### Finding the pressure that gives CsBr (CsCl type) its target mean nearest-neighbour distance

The question for CsBr (CsCl type) is at which pressure its mean nearest-neighbour distance reaches 3.42 Å, within 0.01 Å. We answer it with r2SCAN+D3(BJ) calculations in VASP 6.6.1. The settings available for runs are 0, 2, 4 and 8 GPa, and only those.

Our first run is at 0 GPa. It comes out at 3.71 Å. So far the result is too high. We know that pressure usually brings the atoms closer together, so that points to 4 GPa as the next setting. It gives 3.52 Å. A linear estimate from the last two points puts the target near 6.1 GPa, so we run the closest setting, 8 GPa, and get 3.42 Å. That result is within the tolerance, which wraps up the search after three runs.